For CoSi (P2_13), a volume per atom of 10.17 Å³ is wanted, with a tolerance of 0.07 Å³. The pressure is changed from run to run, and the volume per atom is calculated each time with r2SCAN in the unnamed plane-wave code. Calculations can be run only at the following settings: 0, 9, 15, 18 and 50 GPa.

At 0 GPa, the first run gives 10.53 Å³. A value that is too high has been obtained. As pressure lowers the volume per atom, the next run is made at 15 GPa. This run yields 9.97 Å³.

A straight line through the last two runs reaches the target at about 9.6 GPa. The nearest setting available is 9 GPa, where 10.18 Å³ is obtained. The result is close enough to the target, 10.17 Å³, and no further runs are needed. In total, three runs were made.